## Identifying a crystal with the required density of states near the Fermi level among crystals that contain tantalum

From a set of 8 crystals that contain tantalum, a crystal with a density of states near the Fermi level of 1.0 states/eV per atom is sought, with a tolerance of 0.1 states/eV per atom. The density of states near the Fermi level is computed for one candidate at a time using PBE+rVV10L in VASP 6.6.1. The atomic positions and cell parameters were fixed at the result of a preceding relaxation with PBE.

The known values of mean atomic mass for the candidates are given below.

| candidate | structure | mean atomic mass (u) |
|---|---|---|
| Ta2WN3 | P-62m | 98.0 |
| TaMn | Cmmm | 117.9 |
| TiTa3Si4 | Pm-3m | 87.9 |
| TaNb | Cmmm | 136.9 |
| TiTa3C4 | Pm-3m | 79.8 |
| TaN | NiAs type | 97.5 |
| ZrTa2N3 | P-62m | 82.5 |
| TiTa3P4 | Pm-3m | 89.3 |

Previous calculations on crystals that contain tantalum show a tendency for the density of states near the Fermi level to be higher when the mean atomic mass is higher. This tendency informs the choice of the next candidate.

1. The first calculation is carried out for TiTa3P4 and yields a density of states near the Fermi level of 0.7 states/eV per atom.
2. The value lies below the target. The search therefore moves to Ta2WN3, whose mean atomic mass of 98.0 u is higher, and obtains 0.5 states/eV per atom.
3. The outcome for Ta2WN3 runs against the rule of thumb, as it moves away from the target. The mean atomic mass is therefore not a complete guide, and further candidates are considered. Since the result falls short of the target, the next candidate should have a higher mean atomic mass. TaMn, at 117.9 u, is selected and yields 1.0 states/eV per atom.

The target of 1.0 states/eV per atom is met by TaMn, which gives 1.0 states/eV per atom. In total, three runs were required.